Target density for Ca (fcc): search over pressure

This search targets a density of 1.86 g/cm³, within 0.03 g/cm³, for Ca (fcc), varying the pressure. All runs use PBE in GPAW 26.7.0. Runs can be performed at 0, 2, 4 and 8 GPa, and at no other setting.

Starting at 0 GPa, the calculation returns 1.58 g/cm³. It is known that pressure raises the density. As the value was too low, the search moved to 2 GPa, and the result was 1.74 g/cm³. Linear estimation from the last two runs places the target near 3.5 GPa. The closest available setting, 4 GPa, gives 1.88 g/cm³. The result agrees with the target of 1.86 g/cm³ within the tolerance, so no further runs were made.

Table of all runs, listed in the order in which they were carried out:

```
pressure (GPa)  density (g/cm³)
0                          1.58
2                          1.74
4                          1.88
```